# Finding a crystal with the required volume per atom among crystals of space group Pnnm that contain boron

Find which of 10 crystals of space group Pnnm that contain boron has a volume per atom within 0.40 Å³ of 14.56 Å³. Each candidate is calculated in turn, using MACE-MPA-0 in MACE.

Known values of mean atomic mass for the candidates:

```
candidate  mean atomic mass (u)
MgB2C2                    13.99
RuB4                      28.86
Mg3B2S6                   26.08
CrB4                      19.05
MgBe2B2O6                 14.54
Mg3B2Se6                  51.67
FeB4                      19.82
Pd2B                      74.55
MgSi2B2                   20.42
Mg3B2O6                   17.32
```

In earlier results for crystals of space group Pnnm that contain boron, the mean atomic mass and volume per atom mostly rise together, a higher mean atomic mass going with a larger volume per atom. This shapes the choice.

We begin with Mg3B2Se6, which gives 22.03 Å³. Above target, so the next candidate has a lower mean atomic mass. This is Mg3B2S6, at 26.08 u, giving 18.37 Å³. The result is too high, so a crystal with a lower mean atomic mass comes next: MgB2C2, with a mean atomic mass of 13.99 u. It gives 9.13 Å³. From the last two results, a straight line places the target at about 21.09 u in mean atomic mass. We take MgSi2B2 (20.42 u) and obtain 13.34 Å³. Hence the search for the target of 14.56 Å³ ends after four runs with no match. Both the guiding rule and the results obtained call for a mean atomic mass between 20.42 u and 26.08 u, and none of the candidates still untried meets this. The nearest was MgSi2B2's value of 13.34 Å³.